Among 11 crystals of space group Pmmm that contain platinum, we look for one whose maximum atomic spin moment equals 1.95 μB to within 0.10 μB. The maximum atomic spin moment is calculated with PBE in FLEUR, one candidate after another.

Each candidate's density of states near the Fermi level is already available from earlier calculations, and the table below sets these values out.

```json
[
  {"candidate": "Ni5Pt", "DOS within 0.2 eV of the Fermi level (states/eV per atom)": 1.629},
  {"candidate": "Ni3Pt", "DOS within 0.2 eV of the Fermi level (states/eV per atom)": 1.590},
  {"candidate": "FeCoNiPt", "DOS within 0.2 eV of the Fermi level (states/eV per atom)": 0.699},
  {"candidate": "FeNi2Pt", "DOS within 0.2 eV of the Fermi level (states/eV per atom)": 1.050},
  {"candidate": "FeNiAuPt", "DOS within 0.2 eV of the Fermi level (states/eV per atom)": 0.929},
  {"candidate": "MnNi2Pt", "DOS within 0.2 eV of the Fermi level (states/eV per atom)": 1.233},
  {"candidate": "CoNi2Pt", "DOS within 0.2 eV of the Fermi level (states/eV per atom)": 1.240},
  {"candidate": "TiFeNiPt", "DOS within 0.2 eV of the Fermi level (states/eV per atom)": 0.478},
  {"candidate": "Fe2Ni5Pt", "DOS within 0.2 eV of the Fermi level (states/eV per atom)": 0.786},
  {"candidate": "FeNiPdPt", "DOS within 0.2 eV of the Fermi level (states/eV per atom)": 0.843},
  {"candidate": "CoNiPt2", "DOS within 0.2 eV of the Fermi level (states/eV per atom)": 1.173}
]
```

Our choice is guided by earlier results for crystals of space group Pmmm that contain platinum, in which a higher density of states near the Fermi level mostly went along with a smaller maximum atomic spin moment.

For the first candidate, Ni3Pt, the maximum atomic spin moment comes to 0.74 μB.

Since the value is too low, the search turns to a lower density of states near the Fermi level, choosing CoNiPt2 (1.173 states/eV per atom). It gives 2.00 μB.

This crystal thus meets the target of 1.95 μB within the tolerance, and the search is complete after two runs.